### Tuning the maximum zone-centre phonon frequency without LO shift of HfSnO4 (Cmmm) by biaxial strain in the (010) plane

The maximum zone-centre phonon frequency without LO shift of HfSnO4 (Cmmm) should come to 755.80 cm⁻¹, within 3.00 cm⁻¹. The biaxial strain in the (010) plane that achieves this is sought with PBEsol in VASP 6.6.1. Runs are possible only at -0.8, 0, +0.8 and +1.6 %.

Run one: 0 %, giving 761.76 cm⁻¹.

Too high so far. With a single point the direction is unknown, so +0.8 % is tried next, giving 747.87 cm⁻¹.

No setting hits the target. 0 % and +0.8 % are neighbours, and 755.80 cm⁻¹ lies between their results, but neither result is within the tolerance. Closest is 0 %, with 761.76 cm⁻¹. A straight line between the two reaches 755.80 cm⁻¹ at about +0.34 %.